For BaSi6N8 (Imm2), the biaxial strain in the (100) plane that gives a mean nearest-neighbour distance of 1.8028 Å within 0.0007 Å is determined with PBE, using VASP. Calculations can be carried out at -1, -0.5, 0, +0.5 and +1 % and at no other settings.

The search is started at 0 %, where 1.7960 Å is obtained.

The value obtained so far is too low. Since stretching a crystal usually moves its atoms apart, +0.5 % was run next, and 1.7993 Å was obtained.

By linear estimate, the target should be reached at about +1.03 %. The next run is therefore made at +1 %, which gives 1.8028 Å.

The result is close enough to 1.8028 Å, so the search is ended. In total, three runs were made.